# Matching a wanted formation energy within crystals that contain lithium

Which of 16 crystals that contain lithium has a formation energy of -2.0091 eV/atom, within 0.0900 eV/atom? To find out, I calculated the formation energy with r2SCAN in the unnamed plane-wave code for one candidate after another.

Each candidate's volume per atom is known from earlier calculations and is given in the following table.

| candidate | volume per atom (Å³) |
|---|---|
| LiAgB2O4 (I-4) | 8.506 |
| Li7Sn2 (Cmmm) | 17.715 |
| LiScGe (P6_3mc) | 17.082 |
| LiPd2Ge (Heusler) | 13.680 |
| LiBiO2 (R-3m) | 13.433 |
| LiTaGaP3 (Ama2) | 16.433 |
| LiSiPb (P6_3/mmc) | 21.168 |
| LiSn2BiO6 (R3) | 12.562 |
| LiInTe2 (R3m) | 33.118 |
| Na3LiCu4O4 (Imm2) | 14.139 |
| Li2BiAsO6 (P4/m) | 10.912 |
| Li2O (antifluorite) | 7.968 |
| Li2ClF (P3m1) | 15.009 |
| KLi3PbO4 (P-1) | 12.292 |
| Li2TaNbO6 (P4/mmm) | 12.153 |
| LiAu2Sn2Pb (R3m) | 24.077 |

In my earlier results for crystals that contain lithium, those with a larger volume per atom mostly also have a higher formation energy. I used this to guide the choice, but only within crystals that contain lithium.

I started with Li2BiAsO6, whose formation energy came out as -1.2363 eV/atom. That is too high, so I moved to a crystal with a smaller volume per atom: Li2O, at 7.968 Å³. It gave -1.9839 eV/atom. The value is close enough to -2.0091 eV/atom, so this crystal is the one I wanted, found after two runs.